At what strain along [0001] under uniaxial stress does the minimum direct gap of ScInN2 (R-3m) reach 2.35 eV, within 0.01 eV? Calculations with PBE in FLEUR answer this. The available settings are -1.5, 0, +1.5 and +3 %. No others can be computed.

Start at 0 %. This gives 2.33 eV.

The result lies below the target. Which way to move is not yet clear, so a second run follows at +1.5 %. It gives 2.17 eV.

The result moved away from the target, so we reverse and try -1.5 %. This gives 2.35 eV.

This meets the target, 2.35 eV, within the tolerance. The search took three runs.

The runs, in the order they were carried out, are collected here.

```
strain (%)  minimum direct gap (eV)
0                              2.33
1.5                            2.17
-1.5                           2.35
```